Which of 12 crystals that contain cadmium has a volume per atom of 37.1 Å³, within 1.0 Å³? We calculate the volume per atom with PBE in VASP 6.6.1, one candidate at a time. Each candidate comes with a known mean atomic mass, listed here:

| candidate | mean atomic mass (u) |
|---|---|
| CdCo2 (cubic Laves) | 76.8 |
| GaCd (CsCl type) | 91.1 |
| Cd2I3 (P-6m2) | 121.1 |
| CdAg2 (cubic Laves) | 109.4 |
| Cd3HgS4 (I-42m) | 83.3 |
| Mg3Cd2Se5 (I4/mmm) | 69.3 |
| AlCd2 (cubic Laves) | 83.9 |
| CdTe6 (P6/mmm) | 125.4 |
| CdSb2O4 (F-43m) | 60.0 |
| CdH6 (P4mm) | 16.9 |
| Mg3CdS4 (P4/mmm) | 39.2 |
| InCdS3O4 (P-43m) | 43.0 |

Earlier results for crystals that contain cadmium show that those with a higher mean atomic mass mostly have a larger volume per atom. We use this to guide the choice.

First up is CdAg2, with a volume per atom of 20.2 Å³. Too low. The next candidate should have a higher mean atomic mass. We choose CdTe6, whose mean atomic mass is 125.4 u, and get 37.7 Å³. So the search ends here, after two runs. This is the crystal we wanted.